## Finding the thickness of a film with (100) faces that gives RuTe2 (Pnnm) a chosen work function

At what thickness of a film with (100) faces does the work function of RuTe2 (Pnnm) reach 4.044 eV, to within 0.005 eV? We answer this with rev-vdW-DF2 calculations in CP2K 2026.2. Before these calculations, the structures were relaxed using PBE, which is not the method used for the values here. Since calculations could be done at 5.3, 8, 10.7 and 13.4 Å only, the question must be answered among these values.

The first run, at 5.3 Å, gives 4.123 eV.

Starting from the end of the range gave a value that was too high. That leaves settings on one side only. With 10.7 Å the result is 4.045 eV.

This is within the tolerance, so the search ends here.